### Screening crystals that contain indium by shear modulus

Search among 13 crystals that contain indium for a shear modulus of 32.34 GPa, within 4.00 GPa. Each candidate is calculated separately with PBE, using the unnamed plane-wave code.

Previous calculations provide the formation energy of all candidates. They are collected in the following table.

| candidate | structure | formation energy (eV/atom) |
|---|---|---|
| InAg7O4 | C2/m | -0.1516 |
| InAlN2 | P4/nmm | -0.2481 |
| ZrTiInN | P-6m2 | -1.0511 |
| In4Ag | I4/mmm | 0.0070 |
| In2PO5 | P-1 | -1.8304 |
| LaInAu | P-62m | -0.7673 |
| GaInAsP | R3m | -0.2990 |
| AlGaIn2Sb4 | P3m1 | -0.1161 |
| Sc2AlInN4 | Cm | -1.0524 |
| Sc3Ga2InN6 | R3 | -0.9122 |
| AlIn | R-3m | 0.1890 |
| Y2Sc3In3N8 | Cmm2 | -0.9620 |
| GaIn2Sb2N | P3m1 | 0.2065 |

For crystals that contain indium, earlier results indicate that the shear modulus is mostly lower where the formation energy is higher. The choice of candidates follows this trend.

First candidate: Sc3Ga2InN6, with 56.14 GPa. The value is above the target. The next candidate, LaInAu, has a higher formation energy of -0.7673 eV/atom and yields 30.53 GPa. The tolerance is met, and the search ends with this crystal.